**Pressure as a handle on the lattice parameter b of AlGa3P4 (Amm2)**

What we want is the pressure at which AlGa3P4 (Amm2) has a lattice parameter b of 7.67 Å, give or take 0.01 Å. To find it, we run PBEsol calculations in ABINIT. Our options for the calculation are 0, 1.5, 3, 4.5 and 6 GPa. Any answer has to be one of these.

The first run, at 0 GPa, gives 7.71 Å. With the value too high, and given that pressure usually shortens the lattice parameters, the next setting to try is 3 GPa. It gives 7.63 Å. If the change were linear, the target would be at about 1.5 GPa. Nearest to that is 1.5 GPa, and the run there gives 7.67 Å. Close enough to 7.67 Å, and the search ends after three runs.